The question was which of 10 crystals that contain lead had a band gap of 1.830 eV, within 0.060 eV. The band gap was calculated with PBE+D3(BJ) in PySCF, one candidate at a time. Relaxation of the crystal structures had been carried out earlier, with PBEsol. The mean atomic mass of each candidate was already known and is listed in the following table.

<table>
<tr><th>candidate</th><th>structure</th><th>mean atomic mass (u)</th></tr>
<tr><td>CsPbBr3</td><td>Amm2</td><td>115.96</td></tr>
<tr><td>KPbBr3</td><td>Amm2</td><td>97.20</td></tr>
<tr><td>CsPbI3</td><td>cubic perovskite</td><td>144.16</td></tr>
<tr><td>CsPbI3</td><td>Amm2</td><td>144.16</td></tr>
<tr><td>Hg3PbTe2Se2</td><td>Cm</td><td>152.76</td></tr>
<tr><td>CsKPb2Br6</td><td>Amm2</td><td>106.58</td></tr>
<tr><td>CsPbIBr2</td><td>Imma</td><td>125.36</td></tr>
<tr><td>CsPbIBr2</td><td>P4/mmm</td><td>125.36</td></tr>
<tr><td>Cd3PbTe2Se2</td><td>Cm</td><td>119.70</td></tr>
<tr><td>CsPbI3</td><td>Pnma</td><td>144.16</td></tr>
</table>

Earlier results for crystals that contain lead had shown that those with a higher mean atomic mass mostly had a smaller band gap, and this guided the choice.

Starting with CsPbI3 (cubic perovskite), the calculation gave 1.119 eV. The value lay below the target. The next candidate therefore had a lower mean atomic mass: CsPbIBr2 (Imma), with 125.36 u, which gave 1.425 eV. A straight line through the two most recent results met the target at a mean atomic mass of about 100.48 u. Since KPbBr3 came nearest with 97.20 u, it was taken next and gave 2.227 eV. By a linear estimate through the last two results, the target lay at a mean atomic mass of about 111.14 u. Of those not yet calculated, CsKPb2Br6, at 106.58 u, came closest. It gave 2.091 eV. The value lay above the target. The next candidate therefore had a higher mean atomic mass: CsPbBr3, with 115.96 u, which gave 1.859 eV. With this, the crystal in question had been found, and the search concluded.